Finding a crystal with a given minimum direct gap among crystals of three elements

I search 15 crystals of three elements for a minimum direct gap of 5.623 eV, within 0.200 eV, calculating each candidate in turn with PBE0 in VASP 6.6.1. Before these calculations, I relaxed the crystal structures with LDA.

The mean atomic mass of all candidates is known beforehand. It is given in the following table.

```
candidate         structure  mean atomic mass (u)
YAlO3                  P3m1                    33
ZrSi2O6                C222                    27
AlCuO2                 R-3m                    31
PbTiO3                 P4mm                    61
GaInSb2               P-4m2                   107
Sc3InN4                Cmmm                    38
HfGe5N8                R-3m                    47
InAlN2                 P3m1                    42
BaSnO3     cubic perovskite                    61
Na2Cd3Te4             P-43m                    99
BaCO3                  Pnma                    39
InBN2                  P3m1                    38
BaCO3                  C2/m                    39
GaAl3N4                P3m1                    26
Na2Zn3Te4             P-43m                    84
```

For crystals of three elements, earlier results link a higher mean atomic mass to a lower value of minimum direct gap in most cases. I pick candidates with this in mind. For ZrSi2O6, the first candidate, the minimum direct gap comes out as 7.798 eV. Too high, so I move to a higher mean atomic mass and pick PbTiO3 (61 u). The result is 3.910 eV. A straight line through the last two results puts the target at a mean atomic mass of about 46 u. Of the candidates left, HfGe5N8 comes nearest, with 47 u, and it gives 3.222 eV. The result for HfGe5N8 moved away from the target, against the rule of thumb, so the mean atomic mass is not all that counts. I continue the search. To raise the value, the next candidate is YAlO3, with a lower mean atomic mass, namely 33 u. Its result is 5.689 eV. That matches the target of 5.623 eV within the tolerance, and I stop after four runs.